Screening crystals that contain lanthanum by band gap

Using CP2K 2026.2 with PBE+D3(BJ), we calculate the band gap of 14 crystals that contain lanthanum, one at a time, looking for a value of 3.34 eV within 0.10 eV. Each crystal structure was first relaxed with PBEsol, and the calculations were then performed on the relaxed structures.

For every candidate, the mean atomic mass is already known and is given in the following table.

| candidate | structure | mean atomic mass (u) |
|---|---|---|
| La2MgO4 | I4/mmm | 52.30 |
| NaLaS2 | I4_1/amd | 56.51 |
| LaCu2Sn2 | P4/nmm | 100.68 |
| La2SeO2 | P-3m1 | 77.76 |
| Cs3La2LuS6 | C2/m | 86.99 |
| LaAl2BiO6 | I-42m | 49.78 |
| LaAl2BiO6 | P4/nbm | 49.78 |
| LaZnAgAs2 | P3m1 | 92.40 |
| LaGaO3 | cubic perovskite | 51.33 |
| Cs3LaLu2S6 | C2/m | 90.00 |
| La2AlGaO6 | P4/mmm | 47.05 |
| CsLaS2 | R-3m | 83.98 |
| La4MgZnO8 | Cmmm | 55.24 |
| La2ZnO4 | I4/mmm | 58.17 |

For crystals that contain lanthanum, previous calculations suggest that as the mean atomic mass rises, the band gap tends to fall. We choose the next candidate on that basis. Our first candidate, CsLaS2, gives 2.40 eV. The result is below the target, so we move to a crystal with a lower mean atomic mass. We choose La2ZnO4 (58.17 u), which gives 0.40 eV. The rule of thumb fails here: La2ZnO4 lies further from the target than before. The mean atomic mass is not all that counts, and the search continues. Since the value is too low, we try La2AlGaO6, whose mean atomic mass is lower at 47.05 u. The result is 3.27 eV. That matches the target of 3.34 eV within the tolerance, and the search is complete after three runs.